## Picking one of the crystals of space group I-4 by its minimum direct gap

Task: among 9 crystals of space group I-4, locate one whose minimum direct gap lies within 0.09 eV of 1.22 eV. Each candidate gets its own r2SCAN+SOC calculation in the unnamed plane-wave code. The formation energies of the candidates come from earlier calculations and are listed below.

```
candidate,formation energy (eV/atom)
In2CuAgS4,-0.622
InCu2BSe4,-0.344
TlCu2BSe4,-0.205
AlCu2BSe4,-0.454
NaGaSnS4,-0.857
LiGaSnS4,-0.879
GaAuSnS4,-0.463
GaAgSnS4,-0.567
GaCu2BSe4,-0.368
```

Within crystals of space group I-4, earlier results show that a higher formation energy mostly means a smaller minimum direct gap. The search relies on this rule for these crystals only. We start with TlCu2BSe4 and get 0.20 eV. Below target, so a lower formation energy is next: AlCu2BSe4 (-0.454 eV/atom) gives 1.80 eV. Linear estimate: a formation energy of about -0.364 eV/atom. Nearest remaining candidate: GaCu2BSe4 (-0.368 eV/atom). Result: 1.26 eV. That matches 1.22 eV, and the search ends with this crystal after three runs.